### Screening crystals of space group Cm that contain phosphorus for a wanted Debye temperature

The question here is which of 10 crystals of space group Cm that contain phosphorus has a Debye temperature of 381.81 K, within 10.00 K. We calculate the Debye temperature for one candidate at a time with MACE-MPA-0 in MACE. Earlier calculations give the volume per atom for each candidate:

```
candidate      volume per atom (Å³)
Al3Ga2As3P2                  22.332
Ga12BiSb4AsP6                24.953
Ga2In4As3P3                  26.124
Ta5NbAs2P4                   16.142
Al8In2As5P5                  22.979
Al3AsP2                      21.484
In5Sb2P3                     29.997
Al2GaSb3As4P2                24.584
CrWP4                        13.973
B4SbAsP2                     13.859
```

For crystals of space group Cm that contain phosphorus, earlier results suggest that the volume per atom and the Debye temperature tend to move in opposite directions: a larger volume per atom mostly means a lower Debye temperature. That guides which candidate to try.

The first candidate is Al2GaSb3As4P2, and its Debye temperature comes out as 239.74 K. Too low, so the next candidate should have a smaller volume per atom. We take Ta5NbAs2P4 (16.142 Å³) and get 442.07 K. That is too high, so we pick a crystal with a larger volume per atom next: Al3AsP2, whose volume per atom is 21.484 Å³. It gives 442.41 K. Al3AsP2 does not follow the rule of thumb: its result moved away from the target. So the volume per atom is not everything, and we continue. To bring the value down, we choose a crystal with a larger volume per atom, namely Al8In2As5P5 (22.979 Å³). The result is 375.96 K. The result falls inside the tolerance, so this crystal is the one we were after.